**Selection from oxygen-doped crystals that contain nitrogen by substitution energy**

To identify which of 10 oxygen-doped crystals that contain nitrogen has a substitution energy of -0.476 eV, within 0.100 eV, candidates are calculated singly with r2SCAN in the unnamed plane-wave code.

For each candidate, the distance to the site's neighbours from previous calculations is given in the table below.

<table>
<tr><th>candidate</th><th>crystal structure</th><th>defect</th><th>mean distance to neighbours (Å)</th></tr>
<tr><td>Sc4AlN5</td><td>I4/m</td><td>O-doped, cell of 30 atoms</td><td>2.269</td></tr>
<tr><td>V3GeN</td><td>Cmcm</td><td>O-doped, cell of 30 atoms</td><td>2.031</td></tr>
<tr><td>SiGe5N8</td><td>Cc</td><td>O-doped, cell of 28 atoms</td><td>1.914</td></tr>
<tr><td>AlN</td><td>zinc blende</td><td>O-doped, cell of 54 atoms</td><td>1.959</td></tr>
<tr><td>AlGa2PN2</td><td>P3m1</td><td>O-doped, cell of 36 atoms</td><td>2.081</td></tr>
<tr><td>ZrHfN2</td><td>Pm</td><td>O-doped, cell of 24 atoms</td><td>2.346</td></tr>
<tr><td>Hf5N4</td><td>R-3m</td><td>O-doped, cell of 36 atoms</td><td>2.348</td></tr>
<tr><td>Ti5C2N3</td><td>C2/m</td><td>O-doped, cell of 30 atoms</td><td>2.204</td></tr>
<tr><td>Sc3InN4</td><td>P4/mmm</td><td>O-doped, cell of 32 atoms</td><td>2.314</td></tr>
<tr><td>ZrTiN2</td><td>R-3m</td><td>O-doped, cell of 32 atoms</td><td>2.287</td></tr>
</table>

In earlier results for oxygen-doped crystals that contain nitrogen, the substitution energy is mostly lower when the distance to the site's neighbours is larger. This relation is used to select the next candidate.

Candidate 1 is O-doped SiGe5N8, and the result is -0.024 eV. With the result too high, the search turns to a larger distance to the site's neighbours. O-doped AlN, with 1.959 Å, gives -0.501 eV. At -0.501 eV, the result for O-doped AlN meets the target. In total, two runs were made.